Question: at what thickness of a film with (001) faces does the band gap of SrO (rock salt) reach 2.68 eV, within 0.01 eV? I answered this with PBE calculations in CP2K. Only 7.8, 10.4, 13 and 15.6 Å can be run, and nothing in between.

The initial calculation at 10.4 Å gives 2.63 eV. The value is below target. To find the direction, a second run at 7.8 Å gives 2.53 eV. Reversing direction to 13 Å gives 2.68 eV. The target was 2.68 eV, and this result is within the tolerance, which ends the search.